For Al6Cu3IrRu4 (Amm2), the biaxial strain in the (001) plane giving a volume per atom of 13.275 Å³ within 0.010 Å³ is located with PBEsol calculations in the unnamed plane-wave code. Calculations are available only at 0, +0.5, +1 and +1.5 %.

Starting at 0 %, the result is 13.043 Å³. As stretching a crystal usually gives it more volume and the result so far is too low, the search moves to +1 %, giving 13.201 Å³. From a straight line through the last two results, the target lies at about +1.47 %. We run at +1.5 %, the nearest setting available, and obtain 13.280 Å³. This is within tolerance of the target, and the search ends.